Tuning the phonon-limited electron mobility at 300 K in the strained plane of NaInSe2 (R-3m) by biaxial strain in the (0001) plane

At which biaxial strain in the (0001) plane does the phonon-limited electron mobility at 300 K in the strained plane of NaInSe2 (R-3m) come to 93.51 cm²/(V s)? The answer is found by calculations with PBEsol in Quantum ESPRESSO. A deviation of up to 0.80 cm²/(V s) is accepted. For the mobility, the bands were fitted to HSE06 in VASP, and the electron–phonon couplings come from a GGA in Quantum ESPRESSO. Runs are possible only at the following settings: -3.6, -2.4, -1.2 and 0 %.

At 0 %, the first run gives 87.66 cm²/(V s). The first run used the setting at one end of the range, and its value is too low. Only settings on one side of it remain. The next run uses −2.4 %. It gives 99.17 cm²/(V s). Fitting a straight line to the last two runs gives an estimate of −1.2 %. The run is made at −1.2 %, the nearest available setting. The result is 93.41 cm²/(V s). The result matches the target of 93.51 cm²/(V s) within the tolerance. No further runs are needed.